# Which of the crystals of space group P4/mmm has the wanted formation energy

We seek, among 8 crystals of space group P4/mmm, a crystal whose formation energy is -2.2527 eV/atom, to within 0.0900 eV/atom. Candidates are calculated one after another with MACE-MPA-0 in MACE.

Previous calculations supply the mean nearest-neighbour distance for all candidates. They are listed below.

| candidate | mean nearest-neighbour distance (Å) |
|---|---|
| TaP4 | 2.287 |
| Al2PtIr | 2.639 |
| Cu6PbSb | 2.751 |
| Pb4Te3Se | 3.204 |
| Ba2SrTi3O9 | 2.155 |
| BaCaGe2O6 | 2.078 |
| Hf2CN | 2.271 |
| VWGe4 | 2.676 |

In earlier results for crystals of space group P4/mmm, the mean nearest-neighbour distance and the formation energy mostly rise together, so a larger mean nearest-neighbour distance points to a higher formation energy. This rule informs the choice. Starting with Pb4Te3Se, we obtain -0.4488 eV/atom. Too high a result points to a crystal with a smaller mean nearest-neighbour distance. The choice is Al2PtIr, with 2.639 Å. It yields -0.9405 eV/atom. The next candidate, Hf2CN, has a smaller mean nearest-neighbour distance of 2.271 Å, since the last result was too high. It gives -1.5090 eV/atom. This is too high, so a crystal with a smaller mean nearest-neighbour distance comes next. It is BaCaGe2O6, with a mean nearest-neighbour distance of 2.078 Å, and it gives -2.2609 eV/atom. This value is close enough to the target of -2.2527 eV/atom. The search among the crystals ends here.